Using r2SCAN in the unnamed code, I search for the pressure that gives AlGaIn2O6 (R3) a lattice parameter c of 13.5722 Å, with a tolerance of 0.0200 Å. Runs are possible at 0, 2.5, 5, 7.5 and 10 GPa, and at no settings outside this list.

Starting at 10 GPa, I get 13.2312 Å.

So far the result has been too low. Pressure usually shortens the lattice parameters, which is why I chose 5 GPa for the next run. The result was 13.3991 Å.

Drawing a straight line through the last two points, I expect the target at about −0.2 GPa. The run at 0 GPa, the nearest setting, gives 13.5794 Å.

The search is complete after three runs, as the result falls within the tolerance.